The question is this. Which of 11 crystals of space group R3m that contain selenium has a maximum zone-centre phonon frequency without LO shift of 243 cm⁻¹, within 5 cm⁻¹? The maximum zone-centre phonon frequency without LO shift is calculated for one candidate at a time, with MACE-MPA-0+D3(BJ) in MACE 0.3.16. Below, the candidates appear with their known mean atomic mass.

| candidate | mean atomic mass (u) |
|---|---|
| Zn3Cd2Se2S3 | 67.51 |
| Cd3Hg2SeS4 | 94.56 |
| ZnSnSe2 | 85.51 |
| InSbTe2Se | 114.15 |
| ZnPbTeSe | 119.79 |
| BiSb3Te3Se3 | 119.40 |
| ZnCd4TeSe4 | 95.85 |
| MnCdSe2 | 81.32 |
| GaInTeSe | 97.78 |
| Mg2Pb3SeS4 | 87.74 |
| Zn4Se3S | 66.31 |

Among crystals of space group R3m that contain selenium, a higher mean atomic mass mostly goes with a lower maximum zone-centre phonon frequency without LO shift. We use this to guide the search.

The starting candidate is Zn4Se3S. The value obtained is 317 cm⁻¹.

The result lies above the target. We therefore turn to a crystal with a higher mean atomic mass: Mg2Pb3SeS4, at 87.74 u. Its value is 317 cm⁻¹.

Too high. We move to a higher mean atomic mass and select InSbTe2Se, with 114.15 u. There the value is 182 cm⁻¹.

The last two results define a straight line. It reaches the target at a mean atomic mass of about 102.22 u. Among those left, GaInTeSe is closest, at 97.78 u, and gives 241 cm⁻¹.

This crystal meets the requirement, and the search ends.